Calculations with PBE in VASP 6.6.1 were made, one candidate at a time, to find which of 10 crystals that contain tin reached a transverse speed of sound of 6.49 km/s, within 0.10 km/s. The search made use of the mean atomic mass, known for every candidate, as listed in the following table.

```
candidate,mean atomic mass (u)
MgSnN2 (I-42d),42.8
La3Sn (Cu3Au type),133.9
MgZnSiSnO6 (R3),33.2
MgTiGeSnO6 (R3),36.0
Si7SnC8 (Pm),25.7
Hf3SnO8 (P-43m),65.2
SnPbTeS (P4/mmm),121.4
Cs2SnBr6 (Fm-3m),96.0
SiSn (Imm2),73.4
Si10GeSn (Cm),39.3
```

Earlier results for crystals that contain tin showed that those with a higher mean atomic mass mostly had a lower transverse speed of sound, and this guided the choice of candidates.

For the first candidate, SnPbTeS, the calculation gave a transverse speed of sound of 2.01 km/s. The value fell short of the target, and MgZnSiSnO6, whose mean atomic mass of 33.2 u was lower, was calculated next. It gave 3.41 km/s. To bring the value up, the search moved to a lower mean atomic mass: Si7SnC8, with 25.7 u, gave 6.53 km/s. This crystal therefore matched the target of 6.49 km/s, and the search was complete after three runs.